## Finding the pressure at which Li2Te (antifluorite) reaches a target Poisson's ratio

The question is at which pressure the Poisson's ratio of Li2Te (antifluorite) reaches 0.272, within 0.004. This can be answered with calculations using PBEsol in Quantum ESPRESSO 7.5. Only the following settings can be run: 0, 1.5, 3 and 4.5 GPa.

A first run at 0 GPa comes out at 0.219. The first run used a setting at one end of the range, and its value came out too low. That leaves only the settings on one side, so the next run uses 1.5 GPa. It gives 0.249. A straight line through the last two runs reaches the target at about 2.7 GPa. The nearest available setting is 3 GPa, which gives 0.273. That falls within the tolerance around the target, which ends the search.

Below is a summary of the runs discussed so far, listed in the order they were done.

| pressure (GPa) | Poisson's ratio |
|---|---|
| 0 | 0.219 |
| 1.5 | 0.249 |
| 3 | 0.273 |